You want to know what strain along [010] under uniaxial stress brings the volume per atom of InBrO (Pmmn) to 21.916 Å³, give or take 0.010 Å³. I find out with PET-OMat-S+D3(BJ) in UPET 0.3.1. The available runs cover 0, +1.5, +3 and +4.5 %, with nothing in between.

My first run is at 0 %. It gives 21.668 Å³. The value so far is too low. Since stretching a crystal usually gives it more volume, I move to +1.5 %, which gives 21.746 Å³. Drawing a straight line through the last two results, I expect the target near +4.8 %. I run the nearest available setting, +4.5 %, and get 21.914 Å³. With 21.914 Å³ at +4.5 %, the target is met after three runs.